**A target Fermi velocity for WMo (CsCl type): search over the biaxial strain in the (001) plane**

For WMo (CsCl type), a Fermi velocity of 6.390 ×10⁵ m/s is wanted, within 0.020 ×10⁵ m/s. The biaxial strain in the (001) plane that gives it is found from r2SCAN calculations in VASP 6.6.1. No settings other than -1, 0, +1 and +2 % can be used for the runs.

The search is started at 0 %. The result is 6.571 ×10⁵ m/s.

This is too high. From one run, the direction is not known. So a second run is made at +1 %. It gives 6.400 ×10⁵ m/s.

With this, the tolerance is met after two runs. No further runs are made.